We are given 10 crystals of space group P3m1 that contain sulfur and wish to find one whose density lies within 0.10 g/cm³ of 5.64 g/cm³. The density is computed for a single candidate at a time, with r2SCAN in VASP. The table lists the candidates together with their mean atomic masses, which are already known.

| candidate | mean atomic mass (u) |
|---|---|
| Cd4SeS3 | 78.1 |
| Hg4SeS3 | 122.2 |
| NaCu4SeS3 | 50.3 |
| Zn2SeS | 60.4 |
| Zn4SeS3 | 54.6 |
| Cd3HgSeS3 | 89.1 |
| Ti2WMoSe2S2 | 74.7 |
| ZnPb3Se2S2 | 113.6 |
| ZnHgTeS | 106.4 |
| Hg6SeS5 | 120.2 |

Earlier results for crystals of space group P3m1 that contain sulfur show that those with a higher mean atomic mass mostly have a higher density. We use this to guide the choice.

We begin with ZnPb3Se2S2, and its density is found to be 5.93 g/cm³. To bring the value down, we move to ZnHgTeS, whose mean atomic mass of 106.4 u is lower. Its result is 6.48 g/cm³. With ZnHgTeS the value has moved the wrong way, which shows that the mean atomic mass is not the only factor. We carry on with the search. To bring the value down, we move to Cd3HgSeS3, whose mean atomic mass of 89.1 u is lower. Its result is 5.59 g/cm³. This crystal is therefore the one we wanted, found after three runs.